Screening crystals of space group P6_3/mmc that contain copper for a target volume per atom

This search covers 8 crystals of space group P6_3/mmc that contain copper. The target is a volume per atom of 11.6 Å³, with a tolerance of 0.4 Å³, and I calculate the candidates singly with SevenNet-l3i5 in SevenNet.

Here is the mean atomic mass of every candidate, known in advance.

| candidate | mean atomic mass (u) |
|---|---|
| AlCuO2 | 30.63 |
| GaCuO2 | 41.32 |
| TlCuO2 | 74.98 |
| TiCuN2 | 34.86 |
| EuCuP | 82.16 |
| GdCuPb | 142.67 |
| InCuO2 | 52.59 |
| Cu | 63.55 |

I used a trend from earlier results for crystals of space group P6_3/mmc that contain copper. Those with a higher mean atomic mass mostly also have a larger volume per atom.

The first calculation, for EuCuP, gives 19.6 Å³. Since the result is too high, I moved to TiCuN2, whose mean atomic mass is lower at 34.86 u. The result is 9.4 Å³. Drawing a straight line through the two latest results suggests a mean atomic mass of roughly 45.06 u. The closest remaining crystal is GaCuO2, at 41.32 u, which yields 11.4 Å³. With this result, I have found the crystal I was looking for, after three runs.